This section locates the share of Zn replaced by Mg at which the calculated density of ZnSiN2 (P3m1) equals 3.1 g/cm³, within 0.1 g/cm³. All runs use PET-OMAD-S in UPET. No setting other than 0, 33.3, 66.7 and 100 % can be sampled.

A first calculation at 33.3 % returns 4.2 g/cm³. With the result above the target and only one point available, a run at 0 % tests the direction. It returns 4.8 g/cm³. The last two results, joined by a straight line, meet the target at roughly 94 %. At 100 %, the nearest setting, the calculation yields 3.1 g/cm³. No further adjustment is required, as this result meets the tolerance.